Below, 9 crystals of space group C2/m are examined one at a time until one has a band gap within 0.10 eV of 3.06 eV. Each band gap is calculated with PBE in the unnamed plane-wave code. Earlier calculations provide the formation energy for all candidates. They are collected here.

| candidate | formation energy (eV/atom) |
|---|---|
| NaLi2Bi3S6 | -0.750 |
| KLuAg8Sb4 | -0.157 |
| K2MgSnF6 | -2.781 |
| Sc2Al3GaN6 | -1.160 |
| MnRu3O8 | -1.178 |
| RbLuAg8Sb4 | -0.134 |
| Sr4TaAlO8 | -2.958 |
| AlGa2N3 | -0.349 |
| NaLuAg8Sb4 | -0.165 |

Earlier results for crystals of space group C2/m show that those with a higher formation energy mostly have a smaller band gap. This guides the choice of the next candidate.

1. First we calculate NaLuAg8Sb4, which gives 0.00 eV.
2. Since the value falls short of the target, K2MgSnF6 was taken next because of its lower formation energy of -2.781 eV/atom. The result is 3.06 eV.

The search therefore ends with this crystal.